This section determines which biaxial strain in its plane brings the band gap of WMoS4 (single layer) to 1.786 eV within 0.060 eV, using HSE06 in VASP. The geometries had been optimized with PBEsol prior to the calculations reported here. Calculations are available only at 0, +1.5, +3 and +6 %.

The initial run is made at 0 % and gives 2.374 eV. A value that is too high at the extreme setting of the range leaves only one direction open. The search continued with +1.5 % and obtained 2.131 eV.

From a linear estimate through the last two points, the target lies at about +3.6 %. The next run therefore uses +3 % and gives 1.754 eV. This satisfies the tolerance around the target 1.786 eV, and the search concludes after three runs.

Every run mentioned above appears in the following table, ordered as the runs were carried out.

| strain (%) | band gap (eV) |
|---|---|
| 0 | 2.374 |
| 1.5 | 2.131 |
| 3 | 1.754 |